The question is which of 12 crystals of space group R3m has a minimum direct gap of 1.8 eV, within 0.1 eV. We calculate the minimum direct gap one candidate at a time with r2SCAN in the unnamed plane-wave code.

Earlier calculations give the following mean nearest-neighbour distance for each candidate.

```
candidate	mean nearest-neighbour distance (Å)
ZnCd4Te4Se	2.73
Al2SbAs	2.53
MgSiN2	1.78
Al3InSb3As	2.60
Y2ScInN4	2.35
GeC	1.98
Ga2In2As3P	2.49
Al4In4Sb3AsP4	2.47
HfPbO3	2.11
Ga2O3	1.94
GaInGeO4	2.00
AlIn3Sb3As	2.65
```

Earlier results for crystals of space group R3m show that a larger mean nearest-neighbour distance mostly goes with a smaller minimum direct gap. We use that to guide the choice.

1. We start with Al2SbAs. Its minimum direct gap is 1.1 eV.
2. Below target, so on to Y2ScInN4, where the mean nearest-neighbour distance is smaller (2.35 Å). It gives 1.9 eV.

That matches the target of 1.8 eV, and the search ends with this crystal.